Among 13 crystals that contain carbon, we look for one with a density within 0.10 g/cm³ of 1.50 g/cm³. Calculations with r2SCAN+D3(BJ)-ATM in the unnamed code are run for one candidate at a time. The mean atomic mass of every candidate is already known and is listed below.

```
candidate	mean atomic mass (u)
RuC3Br2O3 (C2/m)	38
H3C4S (P2_1/c)	10
H4CSN2 (Pmc2_1)	10
H3C4O (P2_1/c)	8
SnH9C3Br (P2_1/m)	17
ZrTaC2 (P4/mmm)	74
H2C6S2I2O (P-1)	31
H6C8O (P2_1)	8
BaC2 (C2/m)	54
MgCO3 (R-3c)	17
CO2 (P6_222)	15
Ti8C5 (R-3m)	34
KSrCO3F (P-6m2)	29
```

Among crystals that contain carbon, a higher mean atomic mass mostly goes with a higher density, according to earlier results. We use this to choose the next candidate.

First, H3C4O is calculated. The result is 1.39 g/cm³.

Since the value is too low, we choose H3C4S, whose mean atomic mass is higher, at 10 u. Its result is 1.49 g/cm³.

This is the crystal we were looking for, so the search ends here.